Finding a crystal with a given density of states near the Fermi level among crystals of space group P-6m2

Among 12 crystals of space group P-6m2, we look for one with a density of states near the Fermi level of 0.745 states/eV per atom, within 0.020 states/eV per atom. The density of states near the Fermi level is calculated for one candidate at a time with PBEsol in GPAW 26.7.0. The crystal structures used here had been relaxed beforehand with a different method, r2SCAN. Each candidate comes with a known mean atomic mass, as listed here.

```
candidate,mean atomic mass (u)
Be3InAs2P,46
Cd3BiSbAs2,117
Cd3BiAs2P,104
Cu7Ir,80
Cu7Ag,69
CoCu7,63
SnPb,163
TaVC2,64
GeSn,96
Be3InSb2P,59
ZrTi2,62
Be3InBi2P,84
```

Earlier results for crystals of space group P-6m2 show that those with a higher mean atomic mass mostly have a lower density of states near the Fermi level. This trend guides the choice among the candidates.

The first candidate is ZrTi2, whose density of states near the Fermi level comes out at 1.172 states/eV per atom. This is too high, so the next candidate should have a higher mean atomic mass: Cd3BiAs2P, with 104 u. It gives 0.205 states/eV per atom. A linear estimate from the two latest results suggests a mean atomic mass of roughly 81 u. Among those not yet tried, Cu7Ir is nearest, with 80 u. Its result is 0.429 states/eV per atom. Too low, so we move to a lower mean atomic mass. The choice is CoCu7, whose mean atomic mass is 63 u, and its result is 0.751 states/eV per atom. The target of 0.745 states/eV per atom has now been reached closely enough, and this crystal ends the search after four runs.